Searching among crystals that contain germanium for a given elastic constant C13

The task is to find, among 9 crystals that contain germanium, a crystal whose elastic constant C13 is 172.13 GPa to within 5.00 GPa. Each candidate is calculated in turn with MACE-MPA-0, using MACE 0.3.16. Earlier calculations already give the formation energy for each candidate, as listed in the following table.

| candidate | structure | formation energy (eV/atom) |
|---|---|---|
| SiGe | R-3m | -0.0036 |
| AgAuPd2Ge2 | P3m1 | -0.1533 |
| NbW4Si9Ge | I4mm | -0.3370 |
| MgGeN2 | I-42d | -0.6157 |
| ZrSi2Ge3 | I-4m2 | 0.1777 |
| Pt6SiGe2 | P-62m | -0.4525 |
| Ca2TiGeO6 | R3 | -2.8226 |
| Ga2Ge | I4/mcm | 0.1004 |
| Ta3Ru3SiGe2 | P-6 | -0.4545 |

For crystals that contain germanium, earlier results suggest that a higher formation energy mostly goes with a lower elastic constant C13. This trend helps us decide which candidate to try next. Our first choice is Ta3Ru3SiGe2. Its elastic constant C13 is 190.51 GPa. Too high. A crystal with a higher formation energy should bring us closer, so we try AgAuPd2Ge2 with -0.1533 eV/atom, which gives 71.33 GPa. A straight line through the last two results puts the target at a formation energy of about -0.4080 eV/atom. Of the candidates left, Pt6SiGe2 is closest, at -0.4525 eV/atom. It gives 174.75 GPa. That makes this crystal the one sought, and no further candidates need to be checked.